This search asks which of 9 crystals that contain chlorine reaches a volume per atom of 42.666 Å³, with a tolerance of 0.800 Å³. The calculations use PBE in Quantum ESPRESSO 7.5 and treat the candidates one by one.

The table below gives the mean atomic mass of each candidate, a value we already know before the search begins.

```
candidate     structure  mean atomic mass (u)
In4PClO4           C2/m                  59.0
CsPbICl2         P4/mmm                 107.6
Na2H2NCl             Pm                  16.2
In2PCl           Pmn2_1                  74.0
Cs3K2Cl5         P4/mmm                  65.4
LiCuCl2            P3m1                  35.3
CaHClO           P6_3mc                  23.1
BaHfNCl             R3m                  91.3
Cs2InSbBrCl5       I4mm                  76.0
```

For crystals that contain chlorine, earlier results suggest that a higher mean atomic mass usually goes together with a larger volume per atom. This gives us a useful hint about which candidate to try next. We begin with Na2H2NCl, whose volume per atom comes out as 14.102 Å³. Since the result is too low, the next candidate should have a higher mean atomic mass. BaHfNCl, at 91.3 u, gives 20.440 Å³. This is too low, so we next try a crystal with a higher mean atomic mass: CsPbICl2, whose mean atomic mass is 107.6 u. It gives 42.615 Å³. This crystal therefore meets the target of 42.666 Å³ within the tolerance, and the search stops after three runs.